The task is to find which of 13 films that contain sulfur has an ionisation energy of 4.670 eV, to within 0.050 eV. We work through the candidates one by one. The calculations use PBEsol in VASP 6.6.1.

Below is the mean nearest-neighbour distance of each candidate. These numbers are from earlier calculations.

```
candidate             crystal structure                     film  mean nearest-neighbour distance (Å)
MgS(110)                      rock salt                   20.1 Å                                 2.54
Mg2SeS(100)                        Pmmn                    5.6 Å                                 2.56
Cd3Hg3TeSe2S3(10-10)               P31m                   19.3 Å                                 2.55
SnPbTeS(11-20)                      R3m                    8.6 Å                                 2.75
BaS(110)                      rock salt                   15.7 Å                                 3.10
PdPtS2(110)                        Pmm2                    9.0 Å                                 2.26
Zn2SeS(11-20)                       R3m                    7.8 Å                                 2.30
SrS(001)                              –  15 Å, Sr at the surface                                 2.96
MgZn3Se2S2(11-20)                  P3m1                    9.8 Å                                 2.35
Pb4TeSeS2(100)                     C2/m                   14.1 Å                                 2.82
Na3PTeS3(001)                         –  14 Å, Te at the surface                                 2.40
Sn2SeS(110)                           –    8 Å, S at the surface                                 2.71
Mg5TeS4(100)                      I-4m2                    6.2 Å                                 2.43
```

Earlier results for films that contain sulfur show a trend. Those with a larger mean nearest-neighbour distance mostly have a lower ionisation energy. I used this to choose the next candidate.

1. We start with MgS(110). The result is 5.061 eV.
2. The value is too high, so the next crystal needs a larger mean nearest-neighbour distance. We try Sn2SeS(110) (2.71 Å) and get 4.540 eV.
3. That value is too low. We move to a smaller mean nearest-neighbour distance and take Mg2SeS(100), whose mean nearest-neighbour distance is 2.56 Å. The result is 4.658 eV.

The value is close enough to 4.670 eV. This crystal is the answer.